## Which of the crystals of the Cu3Au type reaches a given mean nearest-neighbour distance

Among 11 crystals of the Cu3Au type, we look for one with a mean nearest-neighbour distance of 2.83 Å within 0.01 Å, calculating the mean nearest-neighbour distance with SevenNet-0 in SevenNet 0.13.0 for one candidate at a time.

For all candidates, the mean atomic mass is known in advance, as the following table shows.

| candidate | mean atomic mass (u) |
|---|---|
| ScPt3 | 158 |
| MnZn3 | 63 |
| TiIr3 | 156 |
| AuBi3 | 206 |
| Al3Mo | 44 |
| MgAu3 | 154 |
| CuAu3 | 164 |
| HfAg3 | 126 |
| MgPd3 | 86 |
| NiCu3 | 62 |
| Li3Cu | 21 |

The choice follows a trend from earlier results for crystals of the Cu3Au type: where the mean atomic mass is higher, the mean nearest-neighbour distance is mostly larger as well.

For the first candidate, CuAu3, the calculation yields 2.86 Å. This is too high, so we turn to a crystal with a lower mean atomic mass: TiIr3, with 156 u, which gives 2.74 Å. Since the result is too low, the next candidate has a higher mean atomic mass. We choose ScPt3 (158 u) and obtain 2.83 Å. The value lies within the tolerance, so this is the crystal in question and no further candidates need checking.